### Shear modulus across crystals that contain nitrogen: a screening study

Which of the 12 crystals that contain nitrogen reaches a shear modulus of 128 GPa, within 5 GPa? To answer this, PET-MAD-S 1.6 calculations in UPET 0.3.1 are run for one candidate at a time. The table below lists the formation energy for each candidate, taken from earlier calculations.

| candidate | structure | formation energy (eV/atom) |
|---|---|---|
| TaNb5N6 | Cm | -1.337 |
| ZrSi2Ge3N8 | C2 | -0.681 |
| Ti2Mo2CN | Imm2 | -0.738 |
| CaMgHN | I-4m2 | -0.738 |
| ScGa4In3N8 | P1 | -0.561 |
| AlIn5SbAs3PN | P1 | -0.273 |
| Al6SbAs3N2 | P3m1 | -0.429 |
| Nb3CN2 | C2/m | -1.027 |
| Sc2GaN3 | P-3m1 | -1.541 |
| Ga3As2N | Cmc2_1 | -0.364 |
| BeInN | Cmce | -0.471 |
| Zr3CN2 | P-3m1 | -1.719 |

The choice draws on earlier results for crystals that contain nitrogen: those with a higher formation energy mostly show a lower shear modulus.

Starting with BeInN, the calculation gives 44 GPa. The value lies below the target, so the search turns to a lower formation energy and takes TaNb5N6, at -1.337 eV/atom. This gives 214 GPa. A straight line through the last two results puts the target at a formation energy of about -0.899 eV/atom. Of those left, Nb3CN2 comes nearest (-1.027 eV/atom), and it gives 125 GPa. That value lies close enough to 128 GPa, and this crystal ends the search after three runs.